I want to know at which biaxial strain in the (001) plane the strain normal to the plane of Sr2ZrRuO6 (I4/m) reaches 0.616 %, within 0.100 %. I answer this with PBEsol calculations in Quantum ESPRESSO. The available runs cover -2, -1, +1 and +2 % and nothing in between.

The run at -2 % comes out at 1.248 %. At this point the value was too high, and it is known that a crystal that is stretched in a plane usually gets thinner across it. Following that, I tried -1 %, which gave 0.595 %. This lies close enough to the target of 0.616 %, and I stopped after two runs.